Problem: which of 8 crystals of three elements has a minimum direct gap of 2.497 eV, within 0.100 eV? The minimum direct gap is calculated with B3LYP in VASP 6.6.1, one candidate at a time. Before these calculations, the structures were relaxed with r2SCAN. The table below gives the known mean atomic mass of each candidate.

\begin{tabular}{lrr}
\hline
candidate & structure & mean atomic mass (u) \\
\hline
SiCO4 & P2\_1 & 17.3 \\
ScNbO4 & P-4m2 & 33.6 \\
LiMnF3 & R-3 & 23.8 \\
Zn4Te3Se & P-4m2 & 90.4 \\
Si2SnO6 & C2/c & 30.1 \\
Mg4CdO5 & I-4m2 & 29.0 \\
V2MoO8 & Cmm2 & 29.6 \\
SiGe5N8 & Pm & 35.9 \\
\hline
\end{tabular}

In earlier results for crystals of three elements, the mean atomic mass and the minimum direct gap mostly move in opposite directions: a higher mean atomic mass, a smaller minimum direct gap. This trend guides the search among the candidates. Si2SnO6 is calculated first and gives 5.546 eV. Since the value exceeds the target, we move to a higher mean atomic mass and take Zn4Te3Se, whose mean atomic mass is 90.4 u. The result is 2.380 eV. To raise the result, SiGe5N8 is taken next, with a lower mean atomic mass of 35.9 u. It gives 4.490 eV. After three runs, the search stops here. The rule and the results so far place the mean atomic mass of the wanted crystal between 35.9 u and 90.4 u. No untried candidate has a mean atomic mass in that range. The closest value came from Zn4Te3Se, with 2.380 eV.